Minimum direct gap of CdPb5Te6 (C2/m) as a function of strain along [100] under uniaxial stress

The question is at which strain along [100] under uniaxial stress the minimum direct gap of CdPb5Te6 (C2/m) reaches 1.18 eV, within 0.01 eV. We answer it with HSE06@PBE calculations in GPAW 26.7.0. Structural relaxation was done separately, with PBEsol, ahead of the calculations reported here. For this question, the choice is limited to -2, -1, 0, +1 and +2 %, since those are the only settings at which runs are possible.

Starting at 0 %, we obtain 1.25 eV. The value is above the target. With only one point we cannot tell the direction, so we try -1 %, which gives 1.21 eV.

Fitting a straight line to the last two runs gives about -1.8 %. The nearest available setting, -2 %, yields 1.14 eV. Between the neighbouring settings -2 % and -1 % the result passes through the target of 1.18 eV, but neither setting lands inside the tolerance. The best available is -1 %, giving 1.21 eV. A straight-line estimate places the crossing near -1.4 %.

For reference, every run is collected in the following table in the order it was carried out.

```
strain (%)  minimum direct gap (eV)
0                              1.25
-1                             1.21
-2                             1.14
```